Search over biaxial strain in the (0001) plane for a target band gap of MgZnSn2O6 (R3)

Task: find the biaxial strain in the (0001) plane at which MgZnSn2O6 (R3) has a band gap of 1.92 eV ± 0.02 eV, using PBE in VASP. Calculations are limited to the settings -2, -1, 0, +1 and +2 %.

Starting point: +1 %, giving 1.73 eV. The result is below the target, and the direction to move is not yet known. A run at -1 % gives 1.93 eV. The result is close enough to 1.92 eV, and the search ends here. Between the runs, interpolation gives about -0.90 % for a value of exactly 1.92 eV.